The search covers 13 crystals that contain scandium. Density is calculated successively with MACE-MPA-0 in MACE 0.3.16 until a value within 0.200 g/cm³ of 3.376 g/cm³ is found. Known values of mean atomic mass for all candidates:

```
candidate            mean atomic mass (u)
ScHf2TaO8 (I-4)                      59.2
Mg2ScBiO6 (P4/mmm)                   39.9
La2ScRuO6 (I4/m)                     52.0
Sc2ZnGeO6 (P4/mmm)                   32.4
Sc2SnPbO6 (R-3)                      51.2
LaSc6AlN8 (Pmm2)                     34.2
ScTaNO (P-6m2)                       64.0
Na2ScTa2O8 (P4/mmm)                  44.7
Sc2ZrRu3P3 (Amm2)                    64.1
ScAl2BN4 (P3m1)                      20.7
ScAl6GaN8 (F-43m)                    24.3
ScTaSn2O6 (Amm2)                     55.9
ScSe (rock salt)                     62.0
```

In earlier results for crystals that contain scandium, mean atomic mass and density mostly rise together: a higher mean atomic mass means a higher density. This informs which candidate is tried.

ScSe is calculated first. Result: 5.059 g/cm³.

Since the value is above the target, La2ScRuO6 is chosen for its lower mean atomic mass (52.0 u). Result: 6.652 g/cm³.

The result for La2ScRuO6 moved away from the target, contrary to the rule of thumb. Mean atomic mass is therefore not the only factor. Since the value is above the target, ScAl6GaN8 is chosen for its lower mean atomic mass (24.3 u). Result: 3.576 g/cm³.

The result matches 3.376 g/cm³, so this crystal is the one sought. The search ends after three runs.